Search among 15 zinc vacancies for a defect formation energy of 5.5 eV, within 0.2 eV. Each candidate is calculated separately with PET-OMat-S, using UPET.

For each candidate, the outward shift of the neighbours is already available from previous calculations:

```
candidate   crystal structure                                               defect  mean outward shift of neighbours (Å)
ZnGeCl6                     –                  Zn vacancy, sheet, cell of 31 atoms                                   0.0
Ta4Zn5                 I4/mmm          Zn vacancy (14-fold site), cell of 26 atoms                                   0.0
MgZn3O4                   R3m           Zn vacancy (site 3 of 3), cell of 31 atoms                                   0.2
Zn6SeS5                  P3m1           Zn vacancy (site 1 of 6), cell of 35 atoms                                   0.0
ZnHg3Se2S2               Pmm2                         Zn vacancy, cell of 31 atoms                                  -0.1
Zn3TeSeS                 P3m1  Zn vacancy (next to 3 S and 1 Se), cell of 35 atoms                                   0.1
Zn3CdAs8                 C222           Zn vacancy (site 2 of 2), cell of 23 atoms                                   0.0
Mg3ZnO4                  Cmmm                         Zn vacancy, cell of 31 atoms                                   0.1
Zn6Se5S                    Cm           Zn vacancy (site 4 of 6), cell of 23 atoms                                  -0.1
MgZn2             cubic Laves                         Zn vacancy, cell of 23 atoms                                  -0.1
MgZnTe2                   R3m           Zn vacancy (site 1 of 2), cell of 31 atoms                                  -0.1
NaZnAs                 P4/nmm                         Zn vacancy, cell of 23 atoms                                   0.0
InGaZnO4                  R3m                         Zn vacancy, cell of 27 atoms                                   0.2
BaZnAsF                P4/nmm                         Zn vacancy, cell of 31 atoms                                   0.0
ScZnAlO4                  R3m                         Zn vacancy, cell of 27 atoms                                   0.2
```

Among zinc vacancies, a larger outward shift of the neighbours has mostly gone with a higher defect formation energy in earlier results. The search uses this as a guide. The Zn vacancy in Zn3CdAs8 is calculated first and gives 1.0 eV. The last result is too low, so the next candidate has a larger outward shift of the neighbours: the Zn vacancy in MgZn3O4, with 0.2 Å. It gives 5.4 eV. This crystal meets the target 5.5 eV within the tolerance, so it is the one sought. The search ends after two runs.